Search over strain along [1-100] under uniaxial stress for a chosen volume per atom of SnTeSe (P3m1)

Using PBE+D3(BJ) in VASP, I searched for the strain along [1-100] under uniaxial stress at which SnTeSe (P3m1) has a volume per atom of 26.997 Å³, to within 0.007 Å³. The available runs cover -2.25, -1.5, -0.75 and 0 % and nothing in between.

At 0 % the result is 27.135 Å³.

At this point the value was too high, and it is known that stretching a crystal usually gives it more volume. Following that, I tried -1.5 %, which gave 27.029 Å³.

A straight line through the last two runs reaches the target at about -1.95 %. The nearest setting available is -2.25 %, which gives 26.994 Å³.

This lies close enough to the target of 26.997 Å³, and I stopped after three runs.